The band gap of Si3Ge3N8 (R3) should reach 2.63 eV within 0.03 eV. The biaxial strain in the (0001) plane is varied to find the point. Method: PBE, program: Quantum ESPRESSO. Calculations can be done for 0, +0.75, +1.5 and +2.25 % and for no other settings.

At 0 %, the first calculation gives 2.84 eV. An extreme setting was used for the first run. The value it gave was too high. The search can only move one way from there. +0.75 % came next. It gave 2.64 eV. Target met: +0.75 % gives 2.64 eV. Runs made: two runs.